The question is which of 12 crystals that contain sulfur reaches a band gap of 4.018 eV, within 0.100 eV. Each candidate is calculated in turn, with G0W0@PBEsol in VASP. The crystal structures were relaxed beforehand with PBEsol, a different method.

For every candidate, the mean atomic mass is known in advance. It is listed below.

| candidate | mean atomic mass (u) |
|---|---|
| In2SeS (Pmn2_1) | 85 |
| K2BaS2 (P-3m1) | 56 |
| Pb2SeS (R-3m) | 131 |
| K2S (antifluorite) | 37 |
| CaHfSO2 (P4/mmm) | 57 |
| Tl3SbS3 (R3m) | 119 |
| KPt2S3 (R-3m) | 88 |
| PbSO3 (P2_1/m) | 57 |
| CdZnS2 (R3m) | 60 |
| AlGaS3 (Cm) | 39 |
| VCu3Se2S2 (Cmm2) | 58 |
| Mg4TeSeS2 (P3m1) | 46 |

Earlier results for crystals that contain sulfur show a trend. Those with a higher mean atomic mass mostly have a smaller band gap. This guides the choice of candidates. Start with Pb2SeS. The run gives 0.624 eV. The last result is too low, so the search moves to a lower mean atomic mass. Mg4TeSeS2 (46 u) gives 2.689 eV. Below the target. Next candidate: K2S, with a lower mean atomic mass of 37 u. Result: 4.048 eV. This is the crystal we were looking for. No further candidate is needed.